The biaxial strain in the (001) plane at which the Fermi velocity of Ta (bcc) equals 6.229 ×10⁵ m/s within 0.002 ×10⁵ m/s is sought. Calculations are carried out with r2SCAN in the unnamed code. No setting other than -1.5, -0.75, 0, +0.75 and +1.5 % can be used in a run.

At 0 %, a value of 6.193 ×10⁵ m/s is obtained in the first run. As the value falls short of the target and the direction of change is not yet known, a further run at -1.5 % is carried out. It yields 6.230 ×10⁵ m/s. The search therefore ends, the target of 6.229 ×10⁵ m/s having been reached within the tolerance after two runs. The setting at which exactly 6.229 ×10⁵ m/s would be reached is estimated at about -1.459 % by interpolating between the runs.